The target is a maximum zone-centre vibration frequency of 297.75 cm⁻¹ for CdSe (wurtzite), with a tolerance of 3.00 cm⁻¹, and the setting to be varied is the share of Se replaced by S. The calculations are done with PBEsol in VASP. Runs can be carried out only at 0, 25, 50, 75 and 100 %, so the answer has to be found among these settings.

The first calculation, at 25 %, gives 259.73 cm⁻¹. The result so far is too low, but with only one point the direction of change is not yet known. A second run at 50 % gives 275.09 cm⁻¹. The last step went in the right direction but not far enough, so the next run is made further on, at 100 %. It gives 296.60 cm⁻¹. This result lies close enough to the target, so no further runs are needed.